# Search for a target mean nearest-neighbour distance among crystals of the NiAs type

We search 15 crystals of the NiAs type for a mean nearest-neighbour distance of 2.660 Å, within 0.020 Å, calculating one candidate at a time with r2SCAN in the unnamed plane-wave code. For all candidates, the mean atomic mass is known in advance:

```
candidate  mean atomic mass (u)
SiPb                      117.6
IrPb                      199.7
ZnSe                       72.2
CoAs                       66.9
CoSe                       69.0
SiGe                       50.4
ZrS                        61.6
ZrAs                       83.1
GaSn                       94.2
CrTe                       89.8
SiSn                       73.4
AgSn                      113.3
PdSb                      114.1
PdGe                       89.5
LuS                       103.5
```

Since earlier results for crystals of the NiAs type mostly pair a higher mean atomic mass with a larger mean nearest-neighbour distance, the candidates are chosen accordingly. A first calculation for LuS gives 2.711 Å. Being above the target, this calls for a lower mean atomic mass. GaSn, at 94.2 u, gives 2.906 Å. Against the rule of thumb, the value for GaSn departs from the target. The mean atomic mass is therefore only a partial guide, and the search continues. Being above the target, this calls for a lower mean atomic mass. ZrS, at 61.6 u, gives 2.643 Å. This result lies within the tolerance, so this crystal is the one looked for.